## Search for the biaxial strain in the (100) plane that yields a target in-plane stress in W2SeS3 (Cm)

For W2SeS3 (Cm), the biaxial strain in the (100) plane yielding an in-plane stress of 3.1 GPa to within 0.6 GPa is sought. PBE+D3(BJ) calculations with the unnamed code are used for this purpose. Calculations were restricted to -2, -1, +1 and +2 %.

An initial run at -1 % yields -2.9 GPa.

+1 % was tried next, because the value so far was too low and more stretching needs more tensile stress. It gave 2.7 GPa. With this value, the target of 3.1 GPa is reached within the tolerance after two runs, and the search was stopped.